For ZnTe (zinc blende), the thickness of a film with (110) faces is varied until the minimum direct gap comes to 1.843 eV within 0.040 eV, with each run calculated by PBEsol in Quantum ESPRESSO 7.5. Runs are possible only at the following settings: 4.3, 8.6, 13 and 17.3 Å.

Starting at 13 Å, the calculation gives 1.675 eV. Next comes 4.3 Å, because the value is too low and one run alone does not tell which way to go. This gives 2.349 eV. Since 4.3 Å and 13 Å bracket the target, 8.6 Å is tried next and gives 1.859 eV. The search is complete after three runs, since the value meets the tolerance.